## Tuning the share of Te replaced by S to reach a chosen maximum zone-centre vibration frequency in SrTe (rock salt)

Take SrTe (rock salt). We change its share of Te replaced by S until the maximum zone-centre vibration frequency is 149.34 cm⁻¹, within 4.00 cm⁻¹. The calculations are PBEsol, done in the unnamed code. The catch is that runs exist for 0, 25, 50, 75 and 100 % and for nothing in between.

The search begins at 100 %, which gives 217.26 cm⁻¹. With the extreme setting yielding an excessive value in the first run, the remaining candidates all lie on a single side. The subsequent calculation at 50 % returns 170.53 cm⁻¹. Draw a straight line through the last two runs. It hits the target at about 27 %. The nearest setting we can use is 25 %, and it gives 148.01 cm⁻¹. This meets the target 149.34 cm⁻¹ within the tolerance. No more runs are needed.